Goal: among 9 crystals of space group I-42m, one with an effective hole mass of 0.301 mₑ, within 0.020 mₑ. Candidates run one by one with LDA in GPAW 26.7.0.

Earlier calculations give the band gap of each candidate:

| candidate | band gap (eV) |
|---|---|
| Ga3AlAs4 | 0.82 |
| MgCu2SiS4 | 1.74 |
| In4AsP3 | 0.35 |
| Al4GeSb2Se | 0.69 |
| ZnCu2SiSe4 | 0.42 |
| Na4MgZn3As4 | 0.52 |
| Mg2AlCuSe4 | 1.46 |
| Li2ZnSnS4 | 1.71 |
| AlGa6InAs8 | 0.54 |

In earlier results for crystals of space group I-42m, the effective hole mass is mostly larger when the band gap is larger. This is used to pick candidates.

Start with In4AsP3. Its effective hole mass is 0.073 mₑ.

The value lies below the target, and a candidate with a larger band gap is taken: Ga3AlAs4 (0.82 eV), which gives 0.118 mₑ.

The result is too low, so Mg2AlCuSe4 follows, its band gap larger at 1.46 eV. Result 0.556 mₑ.

The search ended without a match after three runs. From the results so far and the search rule, the wanted crystal should have a band gap between 0.82 eV and 1.46 eV, but no untried candidate falls in that range. The closest result was that of Ga3AlAs4, at 0.118 mₑ.